The aim is to find the biaxial strain in the (010) plane at which the mean nearest-neighbour distance of ZrTiSi2 (P2_1/m) reaches 2.5530 Å, within 0.0005 Å. This is determined with PBE calculations in VASP. Runs are available at -0.5, 0, +0.5 and +1 % and at no intermediate or further settings.

The first calculation is done at −0.5 % and gives 2.5471 Å. It is known that stretching a crystal usually moves its atoms apart. With the current value too low, this points to 0 % as the next setting. The run gave 2.5501 Å. The straight line through the two most recent results crosses the target at about +0.48 %. At +0.5 %, the nearest setting available, the result is 2.5532 Å. The result is within the tolerance, which ends the search. In total, three runs were needed.